### How I found the biaxial strain in the (0001) plane for a chosen band gap in BaTiO3 (R3m)

I wanted to find the biaxial strain in the (0001) plane at which BaTiO3 (R3m) has a band gap of 2.520 eV, give or take 0.009 eV, and used PBE in VASP 6.6.1 to get there. I can only run the calculations at -1.6, -0.8, 0, +0.8 and +1.6 %, so the answer has to come from one of those settings.

I started at 0 % and got 2.566 eV. This is above the target, but one run isn't enough to know where to go, so the second run was at -0.8 %, giving 2.519 eV.

Since this is within the tolerance, I ended the search here. Between the runs, an interpolation puts exactly 2.520 eV at about -0.783 %.